**Selection of a crystal of prescribed elastic constant C44 from crystals of three elements**

Objective: one of 10 crystals of three elements with an elastic constant C44 of 35 GPa, to within 6 GPa. Method: r2SCAN+D3(BJ)-ATM in the unnamed plane-wave code, one candidate per run.

Previously calculated formation energies for all candidates are as follows.

```
candidate  structure  formation energy (eV/atom)
TiSiO4       P-42_1m                       -3.06
Mg2SeS         P-4m2                       -1.58
ScInN2          P3m1                       -1.03
SnSiO4       P-42_1m                       -2.30
In4SbAs3       P-43m                       -0.31
La3Te2S       I4/mmm                       -2.02
ZrSiO4       P-42_1m                       -3.14
Al2PN            R3m                       -0.81
GeSeS           P3m1                       -0.24
Sc4InN5         I4/m                       -1.78
```

For crystals of three elements, a lower elastic constant C44 is mostly found together with a higher formation energy, according to earlier results. Candidates are chosen accordingly.

The first candidate, Al2PN, gives an elastic constant C44 of 58 GPa.

The next candidate, In4SbAs3, has a higher formation energy of -0.31 eV/atom, chosen because the last result was too high. Its result is 34 GPa.

This is the crystal that was sought, and the search ends.